**Selection of a crystal from crystals that contain indium by its effective hole mass**

Which of 14 crystals that contain indium has an effective hole mass of 1.674 mₑ, within 0.090 mₑ? The effective hole mass is calculated for one candidate at a time, with mBJ in VASP. The geometries were taken from an earlier relaxation with r2SCAN. The following table lists the candidates together with their band gap, taken from earlier calculations.

```
candidate,band gap (eV)
AlGaIn2Sb4 (P-4m2),0.7
InAlSb2 (R3m),1.0
Al2InSb3 (Imm2),1.4
YInCd2O5 (P6_3/mmc),2.7
AlInO3 (R-3),4.4
Ga5InN6 (R3),2.5
InPO4 (Cmmm),3.0
In2SeS (Pmn2_1),1.9
YTaNbInO8 (P2),4.5
InTlB2O6 (R-3),3.2
YSc4In3N8 (Pm),1.9
ScInO3 (P6_3/mmc),3.9
In2Ge2O7 (C2/m),4.3
In4AsP3 (I-42m),1.3
```

A trend known from earlier results for crystals that contain indium was used: a larger band gap mostly goes with a larger effective hole mass. First, InAlSb2 is calculated, giving an effective hole mass of 0.153 mₑ. A crystal with a larger band gap is required, as the last value is too low. InTlB2O6, whose band gap is 3.2 eV, yields 1.706 mₑ. The target of 1.674 mₑ is matched within the tolerance by this crystal, and the search was closed after two runs.